The task: find, among 8 crystals with the wurtzite structure, a crystal whose maximum zone-centre phonon frequency without LO shift is 587 cm⁻¹, within 10 cm⁻¹. Each candidate gets its own LDA calculation in GPAW 26.7.0.

The table lists the mean nearest-neighbour distance of every candidate, taken from earlier calculations.

| candidate | mean nearest-neighbour distance (Å) |
|---|---|
| AlAs | 2.438 |
| InN | 2.132 |
| ZnS | 2.289 |
| GaN | 1.953 |
| HgTe | 2.782 |
| GaAs | 2.435 |
| MgS | 2.419 |
| InAs | 2.603 |

Among crystals with the wurtzite structure, a larger mean nearest-neighbour distance mostly goes with a lower maximum zone-centre phonon frequency without LO shift, according to earlier results. This guides our next pick. The first candidate is AlAs. It gives 364 cm⁻¹. Since the value lies below the target, we move to a smaller mean nearest-neighbour distance and take InN, at 2.132 Å. It yields 582 cm⁻¹. With this crystal the search is complete after two runs, since it is the one we are looking for.